The question is which of 9 crystals of space group I4/mmm has an elastic constant C11 within 10 GPa of 276 GPa. LDA calculations in Quantum ESPRESSO are done for one candidate at a time. Values of the volume per atom from earlier calculations are available for the candidates and are summarised below.

| candidate | volume per atom (Å³) |
|---|---|
| YAu2 | 19.577 |
| HfH2 | 8.304 |
| ZrH2 | 8.774 |
| KLi2BN2 | 10.920 |
| HfTi2C3 | 10.543 |
| Ti2VC3 | 9.277 |
| ZrAu2 | 17.806 |
| HfAu2 | 17.446 |
| BaO2 | 15.708 |

Among crystals of space group I4/mmm, a larger volume per atom has mostly gone together with a lower elastic constant C11 in earlier results, and the choice was made accordingly.

For the first candidate, BaO2, the result is 152 GPa. The result is too low, so a crystal with a smaller volume per atom is chosen next: KLi2BN2, with 10.920 Å³. It gives 112 GPa. The result for KLi2BN2 moved away from the target, against the rule of thumb. The volume per atom therefore does not determine the result alone. Because the result is too low, HfH2 is calculated next, as its volume per atom of 8.304 Å³ is smaller. It gives 271 GPa. With this result the search is complete: this crystal is the one required.